I looked for the biaxial strain in the (10-10) plane at which In2PN (P3m1) has a density of 5.76 g/cm³, allowing 0.01 g/cm³ either way, using LDA in CP2K. Only the settings -0.8, 0, +0.8 and +1.6 % can be run, and no values in between.

A first run at +1.6 % gave a value of 5.67 g/cm³. It is known that stretching a crystal usually lowers its density. As the value was too low, the next run used 0 %, and the result was 5.76 g/cm³. With this result the target is met within the tolerance, after two runs.